The question addressed here is at which strain along a shortest lattice vector under uniaxial stress the band gap of WMoS4 (single layer) equals 2.312 eV to within 0.006 eV. Calculations with HSE06@PBE in GPAW 26.7.0 are used to answer it. Before these calculations, all structures were relaxed with PBEsol. The available runs are restricted to the settings -2, -1, 0, +1 and +2 %.

The first run, at 0 %, gives 2.394 eV.
As the value is too high and its dependence on the setting is not yet known, the next run is placed at -1 %. It gives 2.417 eV.
The last step moved away from the target, so the next run is at +2 %, on the other side. It gives 2.309 eV.
The result agrees with the target of 2.312 eV within the tolerance, so no further run is needed.
The setting for exactly 2.312 eV, interpolated between the runs, is about +1.93 %.